A search over the biaxial strain in the (0001) plane for a chosen density of MgTe (wurtzite)

At which biaxial strain in the (0001) plane does the density of MgTe (wurtzite) reach 3.78 g/cm³, within 0.01 g/cm³? We answer this with a series of r2SCAN calculations in GPAW. Runs were possible at -1, 0, +1 and +2 % and at no other settings, which limits the question to these points.

Starting at 0 %, the calculation returns 3.73 g/cm³. The value so far was too low. Because stretching a crystal usually lowers its density, the next run used −1 %, which gave 3.78 g/cm³. That is close enough to the target of 3.78 g/cm³, and the search is complete after two runs.